This search looked among 8 films that contain phosphorus for one with an electron affinity of 4.40 eV, within 0.06 eV. Candidates were calculated one after another using LDA in SIESTA. The structures used here had first been relaxed with PBEsol. The band gap of each candidate was known from earlier calculations and is listed below.

```
candidate         crystal structure    film  band gap (eV)
InB2P3(100)                    Imm2   3.4 Å           1.55
AlBPN(010)                       Cm   6.1 Å           1.21
Al3Ga2As3P2(010)                 Cm   4.0 Å           1.87
Al5As4P(100)                  I-4m2   8.0 Å           1.10
Na2PS3(110)                    C2/m  16.7 Å           2.68
GaInP2(11-20)                  P3m1   4.0 Å           1.81
AlGa4P5(11-20)                  R3m   3.8 Å           1.84
NaPN2(110)                    I-42d   7.0 Å           2.82
```

The choice of the next candidate was guided by earlier results for films that contain phosphorus: in these, a larger band gap was mostly found together with a smaller electron affinity.

Na2PS3(110) was taken as the first candidate. Its electron affinity was 2.13 eV. The value fell short of the target, so the search moved to a smaller band gap, taking Al5As4P(100) (1.10 eV). It gave 4.37 eV. This crystal met the target of 4.40 eV and was therefore the one sought.